**Search over biaxial strain in the (0001) plane for a target longitudinal speed of sound in GaBPN (P3m1)**

At what biaxial strain in the (0001) plane does the longitudinal speed of sound of GaBPN (P3m1) come to 8.150 km/s, within 0.040 km/s? To answer this, we ran calculations with PBEsol in Quantum ESPRESSO at a sequence of settings. Our runs are restricted to -3, -1.5, 0, +1.5 and +3 %, which means any answer must come from among these points.

The first run, at 0 %, gave 8.561 km/s. That was higher than wanted, but one run could not show which way to go, so we probed at -3 % as well and found 8.911 km/s.

Following a straight line through the previous two results, we expected to meet the target at about +3.5 %. The closest available setting, +3 %, gave 8.147 km/s. That is close enough to the target of 8.150 km/s, and no further runs were needed.